For ZrSi2 (Fddd), which biaxial strain in the (001) plane brings the volume per atom to 16.607 Å³, give or take 0.080 Å³? We find out by running PET-OMAD-S in UPET 0.3.1. Keep in mind that the runs are limited to -3, -1.5, 0, +1.5 and +3 %.

The first run, at 0 %, gives 16.241 Å³.

We are too low at the moment. Recall that stretching a crystal usually gives it more volume. Following that, we try +1.5 % next, which gives 16.626 Å³.

This is within the tolerance, and no further runs are needed.